I search 9 crystals of space group Fm-3m for a formation energy of −3.10 eV/atom ± 0.10 eV/atom, calculating one candidate after another with SevenNet-0 in SevenNet.

Earlier calculations give the mean nearest-neighbour distance of each candidate:

| candidate | mean nearest-neighbour distance (Å) |
|---|---|
| Cs2TeBrF6 | 2.447 |
| Ca2SbPS6 | 2.546 |
| HfTiGe2O6 | 2.126 |
| Sr2TaAlO6 | 2.108 |
| ScTaPb2O6 | 2.191 |
| TiTaSn2O6 | 2.172 |
| Sr2HfSnO6 | 2.233 |
| Ca6TiO8 | 2.216 |
| GaFe3 | 2.498 |

For crystals of space group Fm-3m, earlier results show mean nearest-neighbour distance and formation energy mostly rising together: a larger mean nearest-neighbour distance usually means a higher formation energy. I pick candidates accordingly.

First, Cs2TeBrF6: −2.14 eV/atom. The result is above the target. Next is Sr2HfSnO6, whose mean nearest-neighbour distance is smaller at 2.233 Å. It gives −2.83 eV/atom. That is too high, so I turn to a crystal with a smaller mean nearest-neighbour distance: ScTaPb2O6, at 2.191 Å. It gives −2.39 eV/atom. The result of ScTaPb2O6 moved away from the target, against the rule of thumb, so the mean nearest-neighbour distance is not all that counts. Since the result exceeds the target, the next choice is Sr2TaAlO6, whose mean nearest-neighbour distance of 2.108 Å is smaller. It yields −3.10 eV/atom. It matches the target of −3.10 eV/atom, and I stop after four runs.